### A survey of crystals of three elements for a prescribed mean nearest-neighbour distance

The search covers 16 crystals of three elements, of which one with a mean nearest-neighbour distance of 2.68 Å, to within 0.04 Å, is required. Each candidate is calculated individually with PET-MAD-S 1.6 in UPET 0.3.1. Each candidate is listed below with its mean atomic mass, which does not need to be calculated.

```json
[
  {"candidate": "Al2CuRh", "structure": "P4mm", "mean atomic mass (u)": 55.10},
  {"candidate": "TaInS2", "structure": "P-6m2", "mean atomic mass (u)": 89.97},
  {"candidate": "Mg3CdS4", "structure": "P3m1", "mean atomic mass (u)": 39.20},
  {"candidate": "TiMoSi2", "structure": "Pmc2_1", "mean atomic mass (u)": 50.00},
  {"candidate": "Ge4TeS3", "structure": "Pm-3m", "mean atomic mass (u)": 64.29},
  {"candidate": "Si5SnN8", "structure": "Pm", "mean atomic mass (u)": 26.51},
  {"candidate": "Si6GeSn", "structure": "R3m", "mean atomic mass (u)": 44.98},
  {"candidate": "Si7SnC8", "structure": "R3m", "mean atomic mass (u)": 25.71},
  {"candidate": "Al2AsN", "structure": "Cm", "mean atomic mass (u)": 35.72},
  {"candidate": "GaInBi2", "structure": "R-3m", "mean atomic mass (u)": 150.63},
  {"candidate": "Nb2AsP", "structure": "P1", "mean atomic mass (u)": 72.93},
  {"candidate": "La2Br3F3", "structure": "P-6", "mean atomic mass (u)": 71.82},
  {"candidate": "Ga3In2Sb5", "structure": "Imm2", "mean atomic mass (u)": 104.76},
  {"candidate": "ZnCdTe2", "structure": "P-4m2", "mean atomic mass (u)": 108.25},
  {"candidate": "Si4Ge3C", "structure": "Cm", "mean atomic mass (u)": 42.78},
  {"candidate": "LiMgF3", "structure": "Cmcm", "mean atomic mass (u)": 17.65}
]
```

Earlier results for crystals of three elements show that those with a higher mean atomic mass mostly have a larger mean nearest-neighbour distance, and this guides the choice of candidates. The first candidate is GaInBi2, for which the mean nearest-neighbour distance comes out as 3.01 Å. The result lies above the target. A candidate with a lower mean atomic mass is therefore selected, namely ZnCdTe2, at 108.25 u, and its calculation yields 2.70 Å. This crystal thus satisfies the criterion, and the search ends here.